The share of Zn replaced by Mg that gives Zn3Cd3Se2S4 (P3m1) a chosen lattice parameter a

The lattice parameter a of Zn3Cd3Se2S4 (P3m1) should come to 4.15 Å, within 0.01 Å. The share of Zn replaced by Mg that achieves this is sought with SevenNet-0 in SevenNet 0.13.0. Runs are possible only at 0, 33.3, 66.7 and 100 %.

Starting at 0 % yields 4.09 Å.

Run one took an extreme setting and fell short. Settings on one side are all that is left. Trying 66.7 % gives 4.15 Å.

Close enough to 4.15 Å. The search stops after two runs.